**A target bulk modulus among crystals of space group Pmmn**

The aim is to find which of 11 crystals of space group Pmmn has a bulk modulus of 154.15 GPa, within 9.00 GPa. The bulk modulus is calculated for one candidate at a time with PBEsol in VASP.

Earlier calculations give the following values of mean nearest-neighbour distance for the candidates.

```
candidate  mean nearest-neighbour distance (Å)
RuC2                                      1.69
Na4SeS                                    2.83
InPtSn                                    2.75
NiSi                                      2.33
MgCdO2                                    2.15
Zr2CN                                     2.29
AlCu                                      2.49
MgPbS2                                    2.66
CaYb                                      3.77
Ru3Sb                                     2.67
PtRu5                                     2.62
```

For crystals of space group Pmmn, earlier results show that a larger mean nearest-neighbour distance mostly goes with a lower bulk modulus, and the choice of candidates followed this trend.

RuC2 is calculated first, with a result of 193.90 GPa. The value lies above the target. The next candidate, MgCdO2, has a larger mean nearest-neighbour distance of 2.15 Å and gives 150.49 GPa. The search stopped here, since this crystal gives the required value within the tolerance.